We searched for the strain along [0001] under uniaxial stress that brought the transverse strain of Si5Ge6Pb (P3m1) to -0.236 %, to within 0.050 %, using AM05 calculations in VASP. Only a fixed set of settings was available for the simulations: -2, -1, +1 and +2 %.

The search began at +2 %, which gave -0.489 %. The value so far was too low. Since a crystal that is stretched in one direction usually shrinks across it, the next run used +1 %, which gave -0.259 %. This matched -0.236 % closely enough, and the search was complete.